## Finding the biaxial strain in the (100) plane that gives WMo7N8 (P2/m) the wanted mean nearest-neighbour distance

At which biaxial strain in the (100) plane does the mean nearest-neighbour distance of WMo7N8 (P2/m) reach 2.166 Å, within 0.001 Å? I answer this question with SevenNet-0 calculations in SevenNet. For this question, I am limited to -0.5, 0, +0.5 and +1 %.

A run at 0 % comes first, and it yields 2.169 Å. My result is too high at this point. Since stretching a crystal usually moves its atoms apart, the next setting should be -0.5 %. It gives 2.166 Å. This is within the tolerance, so the search ends here.